Our question: at what pressure does the lattice parameter c of SrCaTi2O6 (P4/mmm) reach 7.7962 Å, within 0.0040 Å? We answer it with SevenNet-0 calculations in SevenNet. Keep in mind that we cannot pick any setting we like. Runs exist for 0, 1.5, 3 and 6 GPa and nothing else.

Our starting point is 0 GPa. There the value is 7.8303 Å. So far the value is too high. Since pressure usually shortens the lattice parameters, the search moves to 1.5 GPa. That run gives 7.8078 Å. We are closer, yet not there. Going further, to 3 GPa, we get 7.7863 Å. Here we must stop. The results for 1.5 GPa and 3 GPa bracket the target of 7.7962 Å. Yet both miss the tolerance, and there is no setting between them. We report 3 GPa as the closest, with 7.7863 Å. Linear interpolation puts the target near 2.3 GPa.